We look for a crystal with a density of 17.3 g/cm³ within 0.4 g/cm³ among 12 crystals of two elements. Each candidate gets its own EAM calculation in LAMMPS.

For each candidate, the mean atomic mass is already known:

```
candidate  structure  mean atomic mass (u)
ZrTi       CsCl type                 69.55
CoCu           P-3m1                 61.24
AuPd           P-3m1                151.69
Co3Au5          P4mm                145.21
Al3Pt          Pm-3n                 69.01
Ta2W          P4/mmm                181.91
Ti2W          I4/mmm                 93.19
AgPt           P-3m1                151.48
ZrMo       CsCl type                 93.59
WMo             Cmme                139.90
Co5Pd2          R-3m                 72.50
PtW2        fluorite                187.59
```

Earlier results on crystals of two elements guide the search. In that group, crystals whose mean atomic mass is higher mostly have a higher density.

We start with CoCu, which gives 8.8 g/cm³. Since the value is too low, we choose AuPd, with a higher mean atomic mass of 151.69 u, and obtain 15.6 g/cm³. A straight line through the last two results places the target at a mean atomic mass of about 174.30 u. Among the remaining candidates, Ta2W comes nearest, with 181.91 u, and gives 17.6 g/cm³. With this the target 17.3 g/cm³ is reached, and this crystal is our answer. The search uses three runs.